A search through films that contain aluminium for a given surface energy

Among 10 films that contain aluminium, the search looks for one whose surface energy comes to 1.97 J/m², give or take 0.07 J/m², calculating candidates one by one with SevenNet-0+D3(BJ) in SevenNet 0.13.0.

The table below gathers the mean nearest-neighbour distance of each candidate, taken from earlier calculations.

| candidate | crystal structure | film | mean nearest-neighbour distance (Å) |
|---|---|---|---|
| AlN(10-10) | wurtzite | 5.4 Å | 1.7860 |
| Al4C3(10-11) | R-3m | 5.8 Å | 1.9480 |
| InAlN2(110) | I-42d | 5.0 Å | 1.8898 |
| GaAlSb2(11-20) | P3m1 | 6.5 Å | 2.6496 |
| Al2O3(11-20) | R-3 | 9.6 Å | 1.8189 |
| Sc3Al2N5(110) | C2/m | 11.6 Å | 2.0129 |
| AlGa2Sb3(11-20) | P3m1 | 4.3 Å | 2.6318 |
| GaAlN2(110) | P4/mmm | 8.3 Å | 2.0276 |
| Al2GaAsP2(010) | Imm2 | 5.9 Å | 2.3460 |
| LiAlO2(11-20) | R-3m | 8.4 Å | 1.8845 |

In earlier calculations on films that contain aluminium, a larger mean nearest-neighbour distance has mostly been accompanied by a lower surface energy, which gives the search a sensible direction.

1. The search starts with GaAlN2(110), which gives 1.28 J/m².
2. Since the value is below the target, the search moves to a crystal with a smaller mean nearest-neighbour distance, namely AlN(10-10) (1.7860 Å), which gives 2.39 J/m².
3. A linear estimate places the target at a mean nearest-neighbour distance of around 1.8774 Å, so the next candidate is LiAlO2(11-20), whose mean nearest-neighbour distance is 1.8845 Å. It gives 2.38 J/m².
4. Being too high, the result points towards a larger mean nearest-neighbour distance, so Al4C3(10-11) is tried next. Its mean nearest-neighbour distance is 1.9480 Å, and it yields 1.87 J/m².
5. On a linear estimate from the last two results, the target lies at a mean nearest-neighbour distance near 1.9355 Å. InAlN2(110), with 1.8898 Å, is the closest of the remaining crystals and gives 2.00 J/m².

This result is close enough to the target of 1.97 J/m², which makes this crystal the one sought.